An electron affinity of 4.79 eV, within 0.10 eV, is sought among 15 sheets that contain bromine, calculating the candidates one by one with PBEsol in SIESTA. Earlier calculations supply the band gap of the candidates, which the table below collects.

```
candidate	band gap (eV)
MgBr2	5.11
SnPbI2Br2	2.07
Cd2Br3Cl	3.59
Mg2Br3Cl	5.17
Zn2Br3Cl	3.74
ZrBrN	1.69
Mg4IBr7	4.62
Mg4I3Br5	4.01
LiAlBr4	3.10
BiBr3	2.96
NbS2Br2	1.47
CrCoS2Br2	0.00
GeBrN	1.51
TiBrN	0.51
HfBrN	1.99
```

For sheets that contain bromine, earlier results show that a larger band gap mostly goes with a smaller electron affinity, and this guides the choice. For BiBr3, the first candidate, the electron affinity comes out as 4.27 eV. Since the result is too low, SnPbI2Br2 is taken next, with its smaller band gap of 2.07 eV. It gives 4.14 eV. The rule of thumb fails for SnPbI2Br2, whose result moved away from the target, so more than the band gap is at work. The search goes on. Since the result is too low, GeBrN is taken next, with its smaller band gap of 1.51 eV. It gives 4.85 eV. The result meets the target of 4.79 eV within the tolerance, so this is the crystal sought.